### Search among crystals with the zinc-blende structure for a target volume per atom

Among 11 crystals with the zinc-blende structure, the search looks for a volume per atom of 20.76 Å³, allowing 0.60 Å³. Each candidate is calculated separately with PBE+SOC in VASP 6.6.1. The following table gives the mean atomic mass of each candidate, known before the search.

| candidate | mean atomic mass (u) |
|---|---|
| GaGe | 71.18 |
| TiC | 29.94 |
| BAs | 42.87 |
| InAs | 94.87 |
| CuI | 95.22 |
| GaP | 50.35 |
| InP | 72.90 |
| InF | 66.91 |
| HgS | 116.33 |
| InSb | 118.29 |
| SnO | 67.35 |

The search is guided by earlier results for crystals with the zinc-blende structure, in which a higher mean atomic mass mostly came with a larger volume per atom.

Run 1: InP, with a volume per atom of 26.46 Å³.

The value is too high. The candidate GaP has a lower mean atomic mass, 50.35 u, and its result is 20.86 Å³.

The crystal meets the criterion, so no further candidate is needed. Total: two runs.